The aim is to find, among 8 films that contain nitrogen, one with a work function of 3.746 eV to within 0.040 eV. I compute the work function for one candidate at a time using PBE in VASP.

Earlier calculations give the mean nearest-neighbour distance for each candidate, as summarised below.

```
candidate      crystal structure                    film  mean nearest-neighbour distance (Å)
HfTiCN(110)               P4/mmm                   6.8 Å                                2.164
B2PN(11-20)                  R3m                  10.2 Å                                1.645
TaN(10-10)                     –  8 Å, Ta at the surface                                2.094
HfTaN2(11-20)              P-6m2                   4.6 Å                                2.046
TiNbN2(11-20)              P-6m2                   7.3 Å                                2.078
ZrN(10-10)             NiAs type                  13.8 Å                                2.264
Nb2CN(11-20)                P3m1                   6.6 Å                                1.990
ZrMoN2(11-20)              P-6m2                   7.5 Å                                2.110
```

Among films that contain nitrogen, a larger mean nearest-neighbour distance has mostly gone with a smaller work function in earlier results, and I rely on this to choose among the candidates. I start with B2PN(11-20), whose work function comes out as 4.741 eV. The result exceeds the target. I therefore choose Nb2CN(11-20), whose mean nearest-neighbour distance is larger at 1.990 Å, and obtain 3.751 eV. I therefore take this crystal as the one I was looking for, since its result meets the target within the tolerance. In total I made two runs.